Consider 8 crystals of space group F-43m that contain molybdenum. Using PBEsol in GPAW, we calculate the density candidate by candidate until one reaches 10.2 g/cm³ within 0.1 g/cm³.

The table below gives the mean atomic mass of each candidate, which is known in advance.

| candidate | mean atomic mass (u) |
|---|---|
| InMo4S8 | 58.1 |
| YTaMo4 | 108.9 |
| ZrCo4Mo | 70.5 |
| TiCo4Mo | 63.3 |
| HfMoPbO6 | 64.2 |
| AlCo4Mo | 59.8 |
| HfCo4Mo | 85.0 |
| TiAlWMo | 88.7 |

For crystals of space group F-43m that contain molybdenum, earlier results indicate that mean atomic mass and density mostly rise together: those with a higher mean atomic mass tend to have a higher density. We let this steer the search. Beginning with ZrCo4Mo, we find 9.4 g/cm³. The value lies below the target, so the next candidate should have a higher mean atomic mass. We take TiAlWMo, with 88.7 u, and obtain 9.6 g/cm³. Since the result is too low, we choose YTaMo4, whose mean atomic mass of 108.9 u is higher. The calculation gives 10.2 g/cm³. This crystal is therefore the one we were looking for.